Using PET-OMat-S in UPET 0.3.1, we look for the pressure that brings the density of Na2LiAg2F5 (Imm2) to 4.961 g/cm³, within 0.040 g/cm³. What we have to work with is a fixed set of settings, namely 0, 3, 6, 9 and 12 GPa.

Beginning at 0 GPa, the result is 4.485 g/cm³. What we have so far is too low. Physics helps here: pressure raises the density. Following that, the next setting is 3 GPa, and it gives 4.733 g/cm³. Drawing a straight line through the last two points puts the target near 5.8 GPa, so we go to 6 GPa, the closest available setting, and get 4.945 g/cm³. So we have hit the target of 4.961 g/cm³ within the tolerance, and it took three runs in total.